**Adjusting biaxial strain in the (0001) plane to reach a target minimum direct gap for Zn3HgS4 (P3m1)**

This section determines the biaxial strain in the (0001) plane for which the minimum direct gap of Zn3HgS4 (P3m1) is 1.294 eV within 0.003 eV. All runs use r2SCAN in the unnamed plane-wave code. Runs are available at -2, -1, 0, +1 and +2 % and at no intermediate or further settings.

Starting at -2 %, the calculated value is 1.197 eV. With the first run at the edge of the range giving too low a value, the search could only move in one direction. -1 % was therefore used next and gave 1.243 eV. From the last two runs, a linear estimate gives roughly +0.1 %. The next run is therefore at 0 %, the nearest possible setting, and gives 1.275 eV. Drawing a straight line through the last two points puts the target near +0.6 %. The run at +1 %, the nearest available setting, gives 1.294 eV. This is sufficiently close to the target of 1.294 eV, so the search ends after four runs.